## Crystals of the CsCl type screened by minimum direct gap

We have 8 crystals of the CsCl type to choose from. We want one with a minimum direct gap of 6.16 eV, give or take 0.20 eV. Each candidate is calculated in turn with PBE in SIESTA 5.4.2.

The table below lists the volume per atom for every candidate, taken from earlier calculations.

```
candidate  volume per atom (Å³)
RbAu                      35.85
TlI                       39.94
CsBr                      39.68
CsF                       23.78
CsH                       28.25
RbCl                      31.60
CsAu                      40.62
RbF                       20.26
```

Earlier results for crystals of the CsCl type show that those with a larger volume per atom mostly have a smaller minimum direct gap. We use this to guide the choice. The first candidate is RbAu. Its minimum direct gap comes out as 1.78 eV. This is too low, so we go to a crystal with a smaller volume per atom. That is RbF, with 20.26 Å³. Its result is 5.96 eV. So the search ends here, after two runs. This is the crystal we wanted.